Matching a required Young's modulus within crystals of three elements

Among 12 crystals of three elements, we look for one whose Young's modulus equals 221.9 GPa within 7.0 GPa. UPET calculates the Young's modulus at the PET-OMat-S level for one candidate at a time.

For each candidate, the volume per atom is known from earlier calculations and appears in the following table.

\begin{tabular}{lrr}
\hline
candidate & structure & volume per atom (Å³) \\
\hline
Ta4CN & P312 & 13.70 \\
MnFeP & P4/nmm & 11.46 \\
SiGe3C & R3m & 18.30 \\
Ti2AlRu & P4/mmm & 15.36 \\
RbTaBr3 & P6\_3/mmc & 31.60 \\
ScVW & Imma & 17.75 \\
ThRu2Ge2 & I4/mmm & 18.50 \\
CaRu4Sb12 & Im-3 & 24.39 \\
ZnSiAs2 & I-42d & 22.25 \\
NbSi4C5 & R3m & 11.26 \\
Ge3SeS2 & P2/m & 21.03 \\
Ta2GeTe & Imm2 & 19.72 \\
\hline
\end{tabular}

Earlier results show a trend within crystals of three elements. A larger volume per atom mostly comes with a lower Young's modulus, which points to the next candidate. Starting with Ti2AlRu, we obtain 124.0 GPa. Below target. Next comes NbSi4C5, with a smaller volume per atom (11.26 Å³), and the result is 251.6 GPa. A linear estimate places the target at about 12.21 Å³ in volume per atom, so we run MnFeP, whose volume per atom of 11.46 Å³ is nearest. The result is 226.2 GPa. The result lies within the tolerance, so this is the crystal we look for, found after three runs.